Here we have 12 crystals that contain phosphorus, and we want the one whose band gap is 1.04 eV, give or take 0.05 eV. The band gap of each candidate gets calculated with PBEsol in CP2K, one after the other. Before any of these calculations, the crystal structures had been relaxed with PBE, which is another method.

The table gives the mean atomic mass for all the candidates, known beforehand.

```
candidate	mean atomic mass (u)
GaInP2 (Pca2_1)	62
Al5GaAsP5 (Pmm2)	36
Al3Ga2As3P2 (Imm2)	51
MgCo6P4 (P-6m2)	46
V4P2C (P-62m)	40
TaNb2P3 (P-6m2)	77
AlGa2InP4 (Cm)	51
In3Sb3As2P4 (Cm)	82
BP (wurtzite)	21
Al2SbP (Cm)	52
Al6GaP7 (R3m)	32
BP (zinc blende)	21
```

So for crystals that contain phosphorus, earlier results say the mean atomic mass and the band gap mostly move in opposite directions. A higher mean atomic mass tends to mean a smaller band gap, and we pick on that basis.

Our first calculation is for MgCo6P4, which comes to 0.00 eV. This undershoots. The search turns to BP (wurtzite), whose mean atomic mass is lower at 21 u. The result is 1.01 eV. So the search is over, since this crystal is the one being looked for.